We look for the biaxial strain in the (001) plane at which the phonon-limited electron mobility at 300 K normal to the strained plane of GeO2 (rutile) reaches 462 cm²/(V s) within 4 cm²/(V s), and answer this with PBEsol calculations in Quantum ESPRESSO 7.5. The mobility also draws on other calculations: HSE06 bands from VASP, and GGA electron–phonon couplings from Quantum ESPRESSO. Calculations are possible at 0, +0.5, +1 and +1.5 % and at no intermediate or further settings.

We start at +0.5 % and obtain 478 cm²/(V s). This lies above the target, and a single run does not show which way to go, so we make a second run at +1.5 %, which gives 426 cm²/(V s). From a linear estimate through the last two runs, the target lies at about +0.81 %. The closest setting we can use is +1 %, which gives 459 cm²/(V s). With this value inside the tolerance, no further run is needed.